# Search among crystals of space group P4/mmm that contain iron for a crystal with a prescribed net spin moment per atom

The aim was to identify, among 15 crystals of space group P4/mmm that contain iron, a crystal whose net spin moment per atom is 1.5 μB to within 0.1 μB, with each candidate calculated in turn by LAK in VASP 6.6.1. All calculations were carried out on structures that had been relaxed beforehand using PBEsol.

Table entries below give the density of states near the Fermi level of each candidate as known from earlier calculations.

```
candidate  DOS within 0.2 eV of the Fermi level (states/eV per atom)
TaFePb2O6                                                       0.05
MgFeO2                                                          0.22
MnFe4Co3                                                        0.32
NbFePb2O6                                                       0.06
MnFePt6                                                         0.45
Ba2NbFeO6                                                       0.09
Fe3Co                                                           0.30
Fe4Co3Ni                                                        0.66
CaFeO2                                                          0.27
AlFe2Co                                                         0.78
FeNi6Pt                                                         0.86
FePbO2                                                          0.24
SrFeO2                                                          0.27
La2AlFeO6                                                       0.23
Mn3Zn4Fe                                                        0.50
```

For crystals of space group P4/mmm that contain iron, earlier results indicate that the net spin moment per atom is mostly larger where the density of states near the Fermi level is higher. We use this to guide the choice.

For the first candidate, FePbO2, the calculation gives 0.9 μB.

As the result is too low, MnFePt6 was taken next because of its higher density of states near the Fermi level, 0.45 states/eV per atom, and it gives 1.3 μB.

On a linear estimate from the two most recent results, the target corresponds to a density of states near the Fermi level near 0.55 states/eV per atom. The closest remaining candidate is Mn3Zn4Fe, at 0.50 states/eV per atom. Its result is 1.6 μB.

This matches the target of 1.5 μB within the tolerance, so this crystal is the one in question.